The aim was to identify the biaxial strain in the (100) plane at which Sr2ZnN2 (I4/mmm) has an effective electron mass of 0.524 mₑ, within 0.010 mₑ. To this end, LDA calculations were carried out with SIESTA. No runs are possible at settings other than -2, 0, +1 and +2 %.

The search was started at 0 %, where 0.334 mₑ was found.
As the result fell short of the target and one run does not indicate the direction, a second calculation was performed at +2 %, yielding 0.312 mₑ.
The result moved away from the target. A run at -2 %, on the other side, gave 0.531 mₑ.
This is within the tolerance, and the search was therefore ended.
Exactly 0.524 mₑ would be reached at approximately -1.93 %, as estimated by interpolation between the runs.